At which biaxial strain in the (0001) plane does the volume per atom of W3Mo (R-3m) come to 16.255 Å³, within 0.020 Å³? Calculations with MACE-MPA-0 in MACE are used to answer this. Calculations are available only at the following settings: -1, 0, +1 and +2 %.

The first setting tried is 0 %, and the value there is 15.928 Å³. It is known that stretching a crystal usually gives it more volume. With the current value too low, the next run therefore uses +1 % and returns 16.090 Å³. The last two runs, joined by a straight line, point to about +2.0 %. The nearest setting that can be used is +2 %, giving 16.267 Å³. That is close enough to 16.255 Å³, and no further runs are made. In total three runs were needed.